### Determination of the strain along [0001] under uniaxial stress at which Si3N4 (P6_3/m) attains a specified minimum direct gap

The aim is a minimum direct gap of 3.88 eV (tolerance 0.02 eV) for Si3N4 (P6_3/m), to be reached by adjusting the strain along [0001] under uniaxial stress. All runs are carried out with GPAW at the PBEsol level. Runs are limited to the following settings: 0, +1, +2 and +3 %.

The initial run is carried out at 0 % and gives 4.39 eV.

The first run was made at an extreme of the available settings, and the value obtained was too high. Only the settings on one side therefore remain, and +1 % is taken next. It gives 4.25 eV.

A straight line through the last two runs reaches the target at about +3.6 %. The nearest available setting, +3 %, gives 3.89 eV.

With this result inside the tolerance, the search is complete after three runs.